Which of 12 crystals of two elements has a basal-plane Drude plasma energy of 8.783 eV, within 0.200 eV? The basal-plane Drude plasma energy is calculated for one candidate at a time with PBE in VASP 6.6.1. Earlier calculations give the Fermi velocity for every candidate, as the following table shows.

```
candidate        mean Fermi velocity (×10⁵ m/s)
YAg2 (I4/mmm)                             5.564
CoCu (P4/nmm)                             3.494
FePt (P4/mmm)                             4.961
TiGa3 (I4/mmm)                            5.389
CoMo (R-3m)                               4.159
Re2W (I4/mmm)                             6.311
CoPd (P4/mmm)                             3.202
Ti2N (R-3m)                               2.907
HfN (rock salt)                          10.602
TiCd (P4/nmm)                             3.560
AlNi (WC type)                            6.132
Al3Ag (P-6m2)                            10.677
```

The choice of candidates is guided by a trend seen in earlier results for crystals of two elements: where the Fermi velocity is higher, the basal-plane Drude plasma energy is mostly higher as well.

Starting with CoCu, the calculated basal-plane Drude plasma energy is 6.566 eV. The value is too low. We move to a higher Fermi velocity and take Re2W (6.311 ×10⁵ m/s), which gives 8.820 eV. With this the search is complete. This crystal meets the target of 8.783 eV within the tolerance.